To determine at which biaxial strain in the (0001) plane the mean nearest-neighbour distance of WN (WC type) comes to 2.167 Å (within 0.002 Å), we performed a series of PBEsol calculations with CP2K 2026.2. Runs can be carried out only at -3, -1.5, 0, +1.5 and +3 %, with no intermediate settings.

A first calculation at +3 % gives a value of 2.199 Å. It is known that stretching a crystal usually moves its atoms apart. As the value reached so far is too high, the search moves to the side this points to, where +1.5 % gives 2.189 Å. The linear estimate based on the last two runs is about -1.8 %, and the closest setting that can be used, -1.5 %, gives 2.174 Å. According to a linear estimate from the last two runs, the target is reached at about -2.9 %. At -3 %, the closest available setting, we find 2.166 Å. The result lies close enough to 2.167 Å to fall within the tolerance, and no further runs are needed.